Matching a target band gap within a set of crystals that contain lithium

Among 12 crystals that contain lithium, we look for one whose band gap comes to 3.531 eV, with a tolerance of 0.100 eV. We compute the band gap candidate by candidate, using revPBE in GPAW. The table below lists the formation energy for each candidate, taken from earlier calculations.

| candidate | structure | formation energy (eV/atom) |
|---|---|---|
| LiBeAs | P6_3/mmc | -0.45 |
| LiTaO3 | C2/c | -2.52 |
| Li2TaSbO6 | R3 | -2.02 |
| Li2Ga | P6_3/mmc | -0.19 |
| LiPt5 | P6/mmm | -0.13 |
| Li2TaNbO6 | R3 | -2.49 |
| LiInTe2 | P-4m2 | -0.66 |
| NaLiMg2Pd2H6 | P-3m1 | -0.11 |
| Li2Y2MgSn | P-6m2 | -0.26 |
| LiAgO | P4/mmm | -0.81 |
| Ba2NaLiPd2H6 | P-3m1 | -0.37 |
| Li2TaPO6 | R3 | -2.09 |

The choice follows a trend from earlier results. In crystals that contain lithium, the band gap is mostly smaller when the formation energy is higher.

1. The first candidate is LiPt5, and its band gap is 0.000 eV.
2. Since the last value is too low, the next candidate is Li2TaPO6, with a lower formation energy of -2.09 eV/atom. We obtain 3.463 eV.

That is close enough to 3.531 eV, and the search ends with this crystal.